Which of 11 crystals that contain nitrogen has a longitudinal speed of sound of 9.4 km/s, within 0.2 km/s? I calculated the longitudinal speed of sound for one candidate at a time, using SevenNet-l3i5 in SevenNet.

Below is the mean atomic mass of each candidate, which is already known.

```
candidate    structure  mean atomic mass (u)
ZrHfVN3           Imm2                  60.4
Nb2WCN2             Pm                  68.3
BaTaNO2         P4/mmm                  72.9
Ti2Ta3NbN6       P-6m2                  68.0
Na3Ga2Tl3N6        P-6                  64.7
HfNbCN            P3m1                  74.4
Al6PN5              Cm                  21.9
Al4InN5           R-3m                  29.3
WMoN2            P-3m1                  77.0
Y6Al2N           Fm-3m                  66.8
Sc4In3N7          C2/m                  44.5
```

Earlier results for crystals that contain nitrogen show that those with a higher mean atomic mass mostly have a lower longitudinal speed of sound. I used this to choose the candidates.

The search begins with HfNbCN, whose longitudinal speed of sound is 6.7 km/s. The value is too low, so a lower mean atomic mass is needed. Sc4In3N7, at 44.5 u, gives 7.3 km/s. Too low. I moved to a lower mean atomic mass with Al6PN5 (21.9 u), which gives 9.4 km/s. This crystal is the one being sought, so the search ends after three runs.